## A target band gap among crystals that contain indium

Among 10 crystals that contain indium, we look for one whose band gap is 3.85 eV, to within 0.08 eV. Each candidate is calculated in turn with MS2, using GPAW 26.7.0. All crystal structures were first relaxed with a different method, namely PBE, and then used in these calculations.

The mean atomic mass is already known for all candidates. It is listed in the following table.

```
candidate  structure  mean atomic mass (u)
In2SbAs          R3m                 106.6
LiIn2Ru      Heusler                  84.4
ScInCu2O4      P-3m1                  43.9
Al2GaInO6      P-6m2                  33.5
GaIn2BN4          Pm                  45.8
Ga2InBi3        P3m1                 146.9
AlInP2         P-4m2                  50.9
Al3InO6           R3                  29.2
In4Sb2AsP         Pm                 101.1
In2PN           P3m1                  68.7
```

In earlier results for crystals that contain indium, the crystals whose mean atomic mass is higher mostly have a band gap that is smaller. This trend guides the choice. Starting with In2SbAs, we find a band gap of 0.00 eV. To bring the value up, we move to a lower mean atomic mass and take Al3InO6, at 29.2 u. The calculation gives 3.80 eV. With this, the crystal that matches the target of 3.85 eV has been found.